### Search over biaxial strain in the (001) plane for a wanted c-axis product of resistivity and mean free path of ZrRu (CsCl type)

For ZrRu (CsCl type), the biaxial strain in the (001) plane was sought at which the c-axis product of resistivity and mean free path equalled 17.774 ×10⁻¹⁶ Ω m² to within 0.070 ×10⁻¹⁶ Ω m². The runs used r2SCAN in the unnamed code. Runs were possible only at the following settings: -3, -1.5, +1.5 and +3 %.

The first run, at -3 %, gave 16.212 ×10⁻¹⁶ Ω m². A value that was too low came from the first run, which had used the setting at the end of the range. The search therefore continued with -1.5 % on the only side left, and this run gave 17.630 ×10⁻¹⁶ Ω m².

The last step had gone the right way but not far enough, so the next run was made at +1.5 %, further on. It gave 17.982 ×10⁻¹⁶ Ω m². Between the neighbouring settings -1.5 % and +1.5 % the result crossed the target of 17.774 ×10⁻¹⁶ Ω m², but neither setting gave a value within the tolerance, so no setting was found. The closest was -1.5 % at 17.630 ×10⁻¹⁶ Ω m². On a straight line between the two results, the target was reached at about -0.3 %.

The runs are tabulated below in the order in which they were performed.

| strain (%) | c-axis product of resistivity and mean free path (×10⁻¹⁶ Ω m²) |
|---|---|
| -3 | 16.212 |
| -1.5 | 17.630 |
| 1.5 | 17.982 |